### Which of the crystals of space group P4/nmm had the wanted density

We looked among 14 crystals of space group P4/nmm for one whose density came to 6.891 g/cm³, within 0.300 g/cm³, calculating one candidate after another with PET-OMat-S in UPET 0.3.1. Each candidate's mean atomic mass was already available and is listed below.

| candidate | mean atomic mass (u) |
|---|---|
| SrCu2Sb2 | 91.65 |
| SmPTe | 102.98 |
| NiAg2Sn | 98.29 |
| ZrS | 61.64 |
| LaCu2Sn2 | 100.68 |
| PdPtSi | 109.86 |
| CeGa2Pd2 | 98.48 |
| MnAlGe | 51.52 |
| AgPb | 157.53 |
| LiBeAs | 30.29 |
| LaHS | 57.33 |
| GaIrRe6 | 172.40 |
| SrTiBePb2 | 111.78 |
| BaNiS2 | 65.04 |

This rule held for crystals of space group P4/nmm in earlier results: those with a higher mean atomic mass mostly had a higher density. It shaped the order of the search.

The first candidate was MnAlGe, with a density of 5.757 g/cm³.

The result fell short, so a crystal with a higher mean atomic mass came next. ZrS, at 61.64 u, gave 5.661 g/cm³.

The result for ZrS moved away from the target, against the rule of thumb, so the mean atomic mass was not all that counted. The search went on. With the result too low, the next pick was BaNiS2, whose mean atomic mass was higher at 65.04 u. It gave 4.912 g/cm³.

Contrary to the rule of thumb, BaNiS2 took the value further from the target. The mean atomic mass alone did not decide the outcome, and the search continued. With the result too low, the next pick was SrCu2Sb2, whose mean atomic mass was higher at 91.65 u. It gave 6.675 g/cm³.

This crystal met the target, and the search ended there.